At what share of K replaced by Rb does the entropy at 298 K of KBr (rock salt) reach 50.0 J/(K·mol of atoms) within 0.3 J/(K·mol of atoms)? Runs with PBEsol in VASP 6.6.1 settle this. Calculations are available only at 0, 25, 50, 75 and 100 %, so the answer must be chosen from these settings.

At 75 %, the starting point, the result is 52.9 J/(K·mol of atoms). This is too high, and one run does not show which way to go, so a second run follows at 50 %. It gives 51.6 J/(K·mol of atoms). The last two points, joined by a straight line, meet the target at roughly 19 %. The closest available setting is 25 %, with a result of 50.0 J/(K·mol of atoms). The result is within the tolerance, which ends the search after three runs.